Among 15 crystals that contain cobalt, the one with a density of 8.115 g/cm³ is to be found, to within 0.200 g/cm³. The candidates are calculated one at a time in MACE 0.3.16 with MACE-MPA-0. The mean atomic mass of each candidate is already known and is listed in the following table.

| candidate | mean atomic mass (u) |
|---|---|
| Ti4CoNi3Si4 (Pm) | 45 |
| FeCo (Fd-3m) | 57 |
| Zr3CoPd2Ge3 (Amm2) | 85 |
| Co3Pd (R-3m) | 71 |
| CoNiCu2 (Pmmm) | 61 |
| CoCuSi4 (R-3m) | 39 |
| Co5Ir (Cmmm) | 81 |
| CoRu3 (Imm2) | 91 |
| CoNiSiGe (Pmmm) | 55 |
| VAlCo2 (P4/mmm) | 49 |
| CoNi3Si3Ge (Pm) | 49 |
| FeCoNiPd (Pmmm) | 70 |
| FeCo2Ni4Ag (Pmm2) | 65 |
| CoNi2Cu (P4mm) | 60 |
| Ta4Al7Co (Imm2) | 81 |

From earlier results it is known that, for crystals that contain cobalt, the density is mostly higher when the mean atomic mass is higher. This rule, which is limited to crystals that contain cobalt, is followed here.

A value of 11.557 g/cm³ is obtained for Co5Ir, the first candidate.

A lower mean atomic mass should bring the value down, so CoNiSiGe is chosen, with 55 u. Its result is 7.769 g/cm³.

By a linear estimate through the last two points, a mean atomic mass of about 57 u would be needed. Of the candidates not yet calculated, FeCo comes nearest, at 57 u, and its result is 8.248 g/cm³.

This result lies within the tolerance, and the search among the crystals is stopped here after three runs.